The strain normal to the plane of Sr2ZrNbO6 (I4/m) as a function of the biaxial strain in the (100) plane

To find the biaxial strain in the (100) plane for which the strain normal to the plane of Sr2ZrNbO6 (I4/m) equals 1.66 % within 0.20 %, we run a series of LDA calculations in SIESTA. The choice is restricted to the settings -2.4, -1.2, +1.2 and +2.4 %, since runs are possible at these values only.

Our first run is at +1.2 % and gives -1.03 %. So far the value is too low. Since a crystal that is stretched in a plane usually gets thinner across it, the next run moves to the side that this points to, with -1.2 %, and gives 1.06 %. From a linear estimate based on the last two runs, the target lies at about -1.9 %. Running at -2.4 %, the nearest available setting, yields 2.16 %. Between -2.4 % and -1.2 %, which sit next to each other among the available settings, the result crosses the target of 1.66 %. Neither one falls within the tolerance, though, so the search stops without a match. -2.4 % comes closest with 2.16 %, and a straight line between the two would hit the target near -1.9 %.